## Screening crystals of three elements for a target band gap

Which of 12 crystals of three elements has a band gap of 2.28 eV, within 0.20 eV? The band gap is calculated for one candidate at a time, with PBE0 in VASP. The structures used here were relaxed with HSE06 before these calculations were made.

The following table lists the candidates with their mean atomic mass, known beforehand.

| candidate | structure | mean atomic mass (u) |
|---|---|---|
| LiAsSe2 | R3m | 59.95 |
| HfSiO4 | I4_1/amd | 45.10 |
| Zn2SnO4 | Cmmm | 44.78 |
| W3MoO12 | I4mm | 52.47 |
| CaTiO3 | I4/mcm | 27.19 |
| TiSiO4 | I-4 | 23.32 |
| AlGa2N3 | P3m1 | 34.74 |
| AlCuTe2 | P-4m2 | 86.43 |
| AlCuTe2 | I-42d | 86.43 |
| SiGeO4 | I-4 | 27.45 |
| MgZn2O3 | P-3m1 | 33.84 |
| Ca2MgO3 | P-3m1 | 25.41 |

Among crystals of three elements, a higher mean atomic mass mostly goes with a smaller band gap. This follows from earlier results and guides the search.

LiAsSe2 is the first candidate. It gives 1.70 eV. This is too low, so the next candidate has a lower mean atomic mass: W3MoO12, with 52.47 u. It gives 2.17 eV. This matches the target of 2.28 eV. The search stops with this crystal.